At what strain along [110] under uniaxial stress does the volume per atom of Sr3Hf2O7 (I4/mmm) reach 15.031 Å³, to within 0.020 Å³? We answer this with calculations using PBE in VASP. Only the settings -2.4, -1.2, 0, +1.2 and +2.4 % are open to calculation, and no values in between can be tried.

We begin at 0 % and obtain 14.948 Å³. So far the value is too low. Physics gives a clear hint here: stretching a crystal usually gives it more volume. Following that hint, we move to +1.2 % and obtain 15.029 Å³. This is within the tolerance, and the search ends here after two runs.